The aim is a mean nearest-neighbour distance of 2.4916 Å for Ge3Sn (P-3m1), within 0.0010 Å, and the biaxial strain in the (0001) plane needed for it is determined by calculation (PBEsol, VASP 6.6.1). Only the settings -1.6, -0.8, 0, +0.8 and +1.6 % are available for the runs.

A first run was made at 0 %, giving 2.4990 Å. Because stretching a crystal usually moves its atoms apart, a value that is too high indicates on which side the next setting should lie. The run is therefore made with -1.6 %. It gives 2.4889 Å. The linear estimate based on the last two runs is about -1.17 %. Since -0.8 % is the nearest available setting, it was chosen, giving 2.4939 Å. The search is concluded without a suitable setting being found. The target, 2.4916 Å, falls between the results for -1.6 % and -0.8 %, but both lie outside the tolerance. The best result is 2.4939 Å, obtained with -0.8 %, and the target would be reached at about -1.17 % by linear interpolation.

All runs described above are listed below in the order in which they were carried out.

```
strain (%)	mean nearest-neighbour distance (Å)
0	2.4990
-1.6	2.4889
-0.8	2.4939
```